Goal: find the biaxial strain in the (100) plane at which the band gap of CuHgSBr (Pmma) equals 0.48 eV to within 0.01 eV. Method: PBE calculations in VASP. The available settings are 0, +1, +2 and +3 %. Values between them cannot be run.

Starting at 0 %, the calculation gives 0.45 eV. The result of the first run, made at the edge of the range of settings, was below the target. This leaves settings on one side only. Of these, +1 % is run next, with the result 0.48 eV. No further runs are needed, because this value is within the tolerance. In total, the search took two runs.